The question was at which biaxial strain in the (0001) plane the density of NbVCN (R3m) would reach 7.052 g/cm³, within 0.009 g/cm³, and we answered it with MACE-MPA-0 calculations in MACE 0.3.16. Only the settings -2.4, -1.6, -0.8 and 0 % are admissible for the calculations.

We started at 0 % and got 6.985 g/cm³. At this point the value was too low. We knew that stretching a crystal usually lowers its density, so we moved to -1.6 %, which gave 7.109 g/cm³. The linear estimate from the last two runs put the target at about -0.86 %, so we went to -0.8 %, the nearest available setting. That gave 7.048 g/cm³. This was close enough to 7.052 g/cm³, so no further runs were needed.

All of the runs from above are collected in the table below, first to last.

```
strain (%),density (g/cm³)
0,6.985
-1.6,7.109
-0.8,7.048
```